Share of In replaced by Ga as a route to a target film height in In6Te2Se3S (single layer)

Calculations with PET-OMat-S in UPET are used to find at which share of In replaced by Ga the film height of In6Te2Se3S (single layer) comes to 4.99 Å, within 0.03 Å. Runs could be performed at 0, 16.7, 66.7, 83.3 and 100 % and at no other settings.

At 83.3 %, the first run yields 5.09 Å. The value exceeds the target, and with only one run the direction is unknown. A second run at 66.7 % gives 5.19 Å. A straight line through the last two runs reaches the target at about 100 %. The nearest available setting is 100 %, which gives 4.99 Å. Since this is within the tolerance of the target value, the search was complete after three runs.